**Picking one of the films that contain antimony by its electron affinity**

In this exercise we look among 10 films that contain antimony for one with an electron affinity of 4.59 eV, within 0.04 eV. The electron affinity is calculated for one candidate at a time with PBE in SIESTA 5.4.2. From earlier calculations we know the band gap of each candidate, and these values are collected in the table that follows.

```
candidate          crystal structure                     film  band gap (eV)
CuSbSe2(010)                    Pnma                   10.1 Å           0.56
NaSbSeS(11-20)                   R3m                    8.1 Å           1.50
AlGaSbP(11-20)                   R3m                    4.1 Å           1.70
Ga4BiSbP2(11-20)                   –   8 Å, Bi at the surface           0.81
AlGaIn3Sb3N2(010)                 Cm                    8.0 Å           0.40
Al4Sb2AsP(11-20)                 R3m                    4.2 Å           1.79
In5Sb4As(100)                  I-4m2                    4.7 Å           0.92
Al4SbAsP2(010)                    Cm                   10.1 Å           0.69
Ga3Sb2P(010)                    Imm2                    6.3 Å           0.15
Ga3Sb2As(110)                      –  13 Å, As at the surface           0.48
```

Among films that contain antimony, earlier results show that the electron affinity is mostly smaller when the band gap is larger, which gives us a sensible order in which to test the candidates.

We begin the search with CuSbSe2(010), obtaining an electron affinity of 4.41 eV. Because the value is below the target, we look for a smaller band gap and take AlGaIn3Sb3N2(010) (0.40 eV). Its result is 4.10 eV. Against our expectation, the result for AlGaIn3Sb3N2(010) moved away from the target, a reminder that the band gap is only a rough guide. The search continues. Since we are below the target, the next candidate should have a smaller band gap. We choose Ga3Sb2P(010), whose band gap is 0.15 eV, and get 4.57 eV. The search among the crystals is complete, since this one meets the target of 4.59 eV.